The band gap of sheets that contain zirconium and the search for a wanted value

This section searches 15 sheets that contain zirconium for one with a band gap of 0.218 eV, to within 0.040 eV. Candidates are calculated one at a time with PBEsol in GPAW 26.7.0.

Earlier calculations provide the mean nearest-neighbour distance of each candidate, and the table below summarises them.

```json
[
  {"candidate": "Zr2Sn2Se7S", "mean nearest-neighbour distance (Å)": 2.6324},
  {"candidate": "ZrMoTe2Se2", "mean nearest-neighbour distance (Å)": 2.6368},
  {"candidate": "ZrSn2S6", "mean nearest-neighbour distance (Å)": 2.5526},
  {"candidate": "ZrHf3Se7S", "mean nearest-neighbour distance (Å)": 2.6256},
  {"candidate": "Zr2TeSe2S", "mean nearest-neighbour distance (Å)": 2.6365},
  {"candidate": "ZrTiSn2Te8", "mean nearest-neighbour distance (Å)": 2.8070},
  {"candidate": "ZrHfP2ICl", "mean nearest-neighbour distance (Å)": 2.6018},
  {"candidate": "ZrNbTe2Se2", "mean nearest-neighbour distance (Å)": 2.6727},
  {"candidate": "ZrHfS6", "mean nearest-neighbour distance (Å)": 2.3341},
  {"candidate": "ZrHfSnS6", "mean nearest-neighbour distance (Å)": 2.5136},
  {"candidate": "ZrSn3S8", "mean nearest-neighbour distance (Å)": 2.5552},
  {"candidate": "ZrTi2S6", "mean nearest-neighbour distance (Å)": 2.4195},
  {"candidate": "ZrMo2S6", "mean nearest-neighbour distance (Å)": 2.4295},
  {"candidate": "ZrHf3Te2Se4S2", "mean nearest-neighbour distance (Å)": 2.6214},
  {"candidate": "ZrVPTe2", "mean nearest-neighbour distance (Å)": 2.5805}
]
```

Among sheets that contain zirconium, earlier results show that those with a larger mean nearest-neighbour distance mostly have a smaller band gap. This trend guided the choice of candidates.

1. For ZrMo2S6, the first candidate, the band gap is 0.000 eV.
2. Since the result lies below the target, the next candidate should have a smaller mean nearest-neighbour distance. This is ZrHfS6, with 2.3341 Å, and its calculation gives 0.949 eV.
3. By a linear estimate from the last two runs, the target lies at a mean nearest-neighbour distance of about 2.4076 Å. The calculation for the nearest remaining candidate, ZrTi2S6 with 2.4195 Å, gives 0.206 eV.

With this result the search is complete: this crystal is the one that was looked for, and it took three runs to find it.